This memo describes a search for the pressure at which NbMoTe2Se2 (P-6m2) has a density of 8.073 g/cm³, with a tolerance of 0.030 g/cm³. The calculations use PBE+D3(BJ) in GPAW. Only the following settings can be evaluated: 0, 1.5, 3 and 4.5 GPa.

An initial run is made at 0 GPa and gives 7.478 g/cm³. At this stage the result is too low. It is known that pressure raises the density. The search therefore moves to 1.5 GPa, where the value is 7.715 g/cm³.

The last step went in the right direction but not far enough. The next run, at 3 GPa, gives 7.916 g/cm³. Using a linear estimate from the last two runs, the target lies at about 4.2 GPa. The nearest available setting, 4.5 GPa, gives 8.092 g/cm³. This is within the tolerance of the target, and the search ends.